**A target elastic constant C11 among crystals of three elements**

Target: an elastic constant C11 of 214 GPa, within 20 GPa. Candidates: 9 crystals of three elements. Each is calculated in turn with RPBE in VASP 6.6.1.

Below is the volume per atom for each candidate, as found in earlier calculations.

| candidate | volume per atom (Å³) |
|---|---|
| Ga3AlAs4 (P-43m) | 24.4 |
| Sc2SO2 (I4/mmm) | 14.8 |
| Ti4C3N (Pm-3m) | 10.2 |
| Nb4C3N (Pm-3m) | 11.5 |
| Al3As2P (I-4m2) | 23.1 |
| Zn2TeSe (P3m1) | 27.7 |
| Ga3BAs4 (P-43m) | 21.6 |
| Sc2TeO2 (I4/mmm) | 17.0 |
| NaLaO2 (I4_1/amd) | 17.2 |

Earlier results for crystals of three elements show that those with a larger volume per atom mostly have a lower elastic constant C11. This guides the choice of candidate. Starting with Zn2TeSe gives 74 GPa. Below the target. Al3As2P has a smaller volume per atom, 23.1 Å³, and gives 132 GPa. A straight line through the last two results puts the target at a volume per atom of about 16.6 Å³. Sc2TeO2 comes nearest among those left, at 17.0 Å³, and gives 195 GPa. The result lies within the tolerance, so this is the crystal being sought.